**Setting the uniaxial stress of Ba2ZrTiO6 (Amm2) by strain along [100] under uniaxial stress**

At which strain along [100] under uniaxial stress does the uniaxial stress of Ba2ZrTiO6 (Amm2) reach -0.99 GPa, within 0.20 GPa? PBE calculations in VASP 6.6.1 are used to find out. Runs are available only at -1, -0.5, +0.5 and +1 %.

Run 1 at +0.5 %: 1.03 GPa.

Because more stretching needs more tensile stress, a value that is too high calls for a move toward -0.5 %. That run gives -1.05 GPa.

This is within the tolerance, and the search ends.